Using PBEsol in GPAW 26.7.0, we determined the strain along [100] under uniaxial stress required for the mean nearest-neighbour distance of Al5CoW2 (P4/mmm) to equal 2.644 Å within 0.001 Å. Runs are available at 0, +0.5, +1 and +1.5 % and at no other settings.

At +0.5 %, the initial run gave a value of 2.647 Å.

The value obtained so far was too high. Since stretching a crystal usually moves its atoms apart, the next run used 0 %, which gave 2.644 Å.

With this value inside the tolerance, the search was concluded.